Search over strain along [010] under uniaxial stress for a wanted density of TaW12Mo (P-1)

It was to be found at which strain along [010] under uniaxial stress the density of TaW12Mo (P-1) comes to 18.06 g/cm³, within 0.01 g/cm³. For this, calculations were run with SevenNet-l3i5 in SevenNet. Calculations are restricted to the settings 0, +1, +2 and +3 %, and no others can be run.

A value of 18.11 g/cm³ was obtained from the first run, at 0 %. It is known that stretching a crystal usually lowers its density. With the current value too high, the search was therefore moved to +1 %, where 18.06 g/cm³ was found. The target of 18.06 g/cm³ is met within the tolerance, so no further runs were needed.